We determine, with rev-vdW-DF2 in VASP 6.6.1, the strain along [1-100] under uniaxial stress at which InSe (R3m) attains a uniaxial stress of −0.59 GPa to within 0.10 GPa. Calculations are available only at -2, -1, +1 and +2 %.

At +1 %, the result is 0.51 GPa.

The result so far is too high. Given that more stretching needs more tensile stress, −1 % is run next and yields −0.52 GPa. This satisfies the tolerance, and the search is complete after two runs.